Out of 11 crystals of space group Cmmm, we want the one with a volume per atom of 14.18 Å³, give or take 0.30 Å³. Each candidate gets its own PBE run in VASP. For each candidate we already know the mean atomic mass. Here it is:

\begin{tabular}{lr}
\hline
candidate & mean atomic mass (u) \\
\hline
Pr2Mn3C6 & 47 \\
SmNiGe3 & 85 \\
TiGeSe4 & 73 \\
ZnGeO2 & 43 \\
Y4ZrCo25 & 64 \\
Al2TeO6 & 31 \\
HfSn2Pb3O9 & 79 \\
TaV4RuO12 & 38 \\
Ho4Ni13C4 & 70 \\
In2Ag9Au & 116 \\
TaIr3O8 & 74 \\
\hline
\end{tabular}

We look at earlier results for crystals of space group Cmmm. Those with a higher mean atomic mass mostly show a larger volume per atom. So we choose with that in mind.

For In2Ag9Au, the volume per atom is 18.60 Å³. That's our starting point. That's above the target. We go for a lower mean atomic mass: SmNiGe3, with 85 u. Result: 18.69 Å³. With SmNiGe3 we drifted away from the target. So there's more to it than the mean atomic mass. Let's continue. We need to come down, so we try a lower mean atomic mass: Y4ZrCo25 at 64 u, which gives 13.61 Å³. Draw a straight line through the last two results. Target at a mean atomic mass of about 66 u. So we take Ho4Ni13C4, whose mean atomic mass is 70 u. That gives 12.80 Å³. The result for Ho4Ni13C4 moved away from the target. That goes against the rule of thumb. So the mean atomic mass isn't all that counts. We keep going. As the value is too low, the next candidate should have a higher mean atomic mass. For HfSn2Pb3O9, with 79 u, the calculation gives 14.16 Å³. Good. This is the crystal we wanted.